Biaxial strain in the (11-20) plane needed for a given in-plane stress in GaInAsN (R3m)

At what biaxial strain in the (11-20) plane does the in-plane stress of GaInAsN (R3m) come to -1.0 GPa, within a tolerance of 0.2 GPa? Calculations with LDA in CP2K are used to find out. Calculations for this entry are available only at -2, -1, +1 and +2 %.

At +1 %, the starting point, the calculation yields 1.2 GPa. So far the result is too high. It is known that more stretching needs more tensile stress, so -1 % is the natural next step, and it gives -1.0 GPa. This result lies within the tolerance, and the search ends.